We wish to know the biaxial strain in its plane at which the electron affinity of WS2 (single layer) comes to 4.2 eV, give or take 0.1 eV. Calculations with PBEsol, carried out in ABINIT 10.8.3, will settle the question. Runs are available at 0, +0.5, +1 and +2 % only, so the answer must be sought among these settings.

A first calculation at 0 % yields 3.8 eV. With the first run made at a limit of the range and its value too low, settings on only one side are left for consideration. +0.5 % is selected next. The result is 3.9 eV.

Drawing a straight line through the two most recent results, we expect the target near +2.00 %. We therefore run at +2 %, the closest setting to hand, and obtain 4.2 eV. We are within the tolerance, so the search is complete.